The band gap of crystals that contain mercury and the choice of a crystal

Among 10 crystals that contain mercury, one with a band gap of 0.629 eV, within 0.050 eV, is sought. Candidates are calculated one at a time with HSE06 in PySCF. Structural relaxation had been carried out separately, with PBEsol. The table gives the known mean atomic mass of each candidate.

| candidate | mean atomic mass (u) |
|---|---|
| Zn2CdHgS4 (P3m1) | 72 |
| HgZnTe2 (P6_3mc) | 130 |
| Cd3HgSeS3 (Pm) | 89 |
| Zn2HgTe2Se (P3m1) | 111 |
| ZnCdHgS3 (P3m1) | 79 |
| Hg2TeSe (P3m1) | 152 |
| ZnCdHgTe3 (P3m1) | 127 |
| Hg2TeS (P-4m2) | 140 |
| HgTe (P3_121) | 164 |
| ZnCdHgSe3 (P3m1) | 103 |

Since earlier results for crystals that contain mercury mostly pair a higher mean atomic mass with a smaller band gap, the search is steered accordingly.

The first candidate is Cd3HgSeS3, with a band gap of 1.121 eV. Since the result is too high, Zn2HgTe2Se is taken next, with its higher mean atomic mass of 111 u. It gives 0.178 eV. The last two results, joined by a straight line, point to a mean atomic mass of about 100 u. Of the remaining crystals, ZnCdHgSe3, with 103 u, is closest and gives 0.642 eV. With this value inside the tolerance, the search is complete after three runs.